This search seeks the pressure for which HfS2 (CdI2 type) has a minimum direct gap of 1.67 eV, with a tolerance of 0.02 eV. Each run is an optB88-vdW calculation performed in CP2K 2026.2. Calculations are available only at the following settings: 0, 2, 4 and 8 GPa.

The search begins at 0 GPa, where the result is 1.89 eV.

The initial calculation was made at an extreme setting and produced a value above the target. This leaves only settings on one side, and the search proceeds to 4 GPa, for which the result is 1.68 eV. This agrees with the target of 1.67 eV within the tolerance, and the search ends after two runs.